The question was which of 10 crystals of space group P6_3/mmc came to a band gap of 1.228 eV, within 0.200 eV. Candidates were calculated one after the other with PBE0@PBE in GPAW. Before these runs, the structures had been relaxed using PBEsol. The table gives the known mean atomic mass of every candidate.

| candidate | mean atomic mass (u) |
|---|---|
| AlN | 20.49 |
| RbMgBO3 | 28.10 |
| SiGe | 50.36 |
| InTlS2 | 95.83 |
| CsO | 74.45 |
| Rb3Sb | 94.54 |
| Sr3ReH7 | 41.47 |
| MgMoN2 | 37.07 |
| Li3Sb | 35.65 |
| KO | 27.55 |

Among crystals of space group P6_3/mmc, a higher mean atomic mass had mostly gone with a smaller band gap in earlier results. The search was steered by this. The first crystal calculated was KO, with a result of 5.091 eV. Result too high. Moved to a higher mean atomic mass with Rb3Sb (94.54 u): 1.275 eV. The value fell within the tolerance, so the search ended with this crystal.